Among 10 crystals with the wurtzite structure, I wanted one with a band gap of 1.3 eV, to within 0.1 eV. The band gap was calculated with HSE06 in PySCF for one candidate at a time. All structures come from an earlier relaxation with r2SCAN. The table below lists the mean atomic mass of each candidate, which was already known.

```
candidate	mean atomic mass (u)
SiC	20.0
CdSe	95.7
CdS	72.2
AlP	29.0
InN	64.4
CdO	64.2
BP	20.9
GaP	50.3
AlSb	74.4
InP	72.9
```

Among crystals with the wurtzite structure, a higher mean atomic mass has mostly gone with a smaller band gap in earlier results, so I let that guide which candidate to try.

For SiC, the first one I calculated, the band gap is 3.3 eV. Since the result is above the target, I picked AlSb, with a higher mean atomic mass of 74.4 u. Its result is 1.5 eV. Too high. I moved to CdSe, whose mean atomic mass is higher at 95.7 u, and got 1.2 eV. This is the crystal I was looking for, so the search ends here.